Which of 10 crystals with the antifluorite structure has a density of states near the Fermi level of 1.75 states/eV per atom, within 0.05 states/eV per atom? We calculate the density of states near the Fermi level one candidate at a time with PBE in Elk 10.4.9. We used structures previously relaxed at the PBEsol level.

For all candidates, the mean atomic mass is known in advance:

| candidate | mean atomic mass (u) |
|---|---|
| Al2Pt | 83.01 |
| Zn2Au | 109.24 |
| Rh2P | 78.93 |
| In2Au | 142.20 |
| Ti2Ru | 65.60 |
| Ir2Sb | 168.73 |
| Ir2P | 138.47 |
| Ga2Pt | 111.51 |
| Ti2Ni | 51.48 |
| Ir2N | 132.82 |

Since earlier results for crystals with the antifluorite structure mostly pair a higher mean atomic mass with a lower density of states near the Fermi level, we choose candidates accordingly.

The first candidate is Ti2Ru, with a density of states near the Fermi level of 1.49 states/eV per atom. The value is too low, and Ti2Ni, having a lower mean atomic mass of 51.48 u, is therefore examined. It gives 1.76 states/eV per atom. The search ends here, since this crystal is the one that matches 1.75 states/eV per atom.